# Matching a required ionisation energy within a set of films with (110) faces

Among 14 films with (110) faces, a crystal with an ionisation energy of 8.914 eV, within 0.200 eV, was sought. Candidates were calculated one after another using HSEsol in VASP 6.6.1. Structural relaxation had been done earlier with r2SCAN, and those structures were used as input. For each candidate, band gap was available from earlier calculations and is shown here.

| candidate | crystal structure | film | band gap (eV) |
|---|---|---|---|
| CuI(110) | zinc blende | 19.0 Å | 2.727 |
| MgSiAs2(110) | I-42d | 6.3 Å | 0.968 |
| Ta2O5(110) | C2/c | 9.1 Å | 4.412 |
| Hf2InPt2Sb(110) | I-42d | 4.5 Å | 0.285 |
| AlAs(110) | zinc blende | 10.0 Å | 1.441 |
| Ga2GeS(110) | I-42d | 15.8 Å | 1.518 |
| InCuSe2(110) | I-42d | 8.1 Å | 1.545 |
| HfSi2C3(110) | Cmc2_1 | 9.9 Å | 1.407 |
| SiGe(110) | zinc blende | 9.8 Å, H-capped | 1.652 |
| PbO2(110) | rutile | 7.1 Å | 1.319 |
| BiVO4(110) | I4_1/amd | 5.2 Å | 4.692 |
| CdSiBi2(110) | I-42d | 9.2 Å | 0.434 |
| ZnSnSb2(110) | I-42d | 6.7 Å | 0.251 |
| GaCuS2(110) | I-42d | 7.5 Å | 2.626 |

Earlier results for films with (110) faces showed that those with a larger band gap mostly had a higher ionisation energy. This guided the choice of candidates. The first calculation, for GaCuS2(110), gave 6.206 eV. To bring the value up toward the target, BiVO4(110) was taken next for its larger band gap of 4.692 eV. The result was 8.848 eV. With a result within the tolerance around the target of 8.914 eV, this crystal was taken as the match after two runs.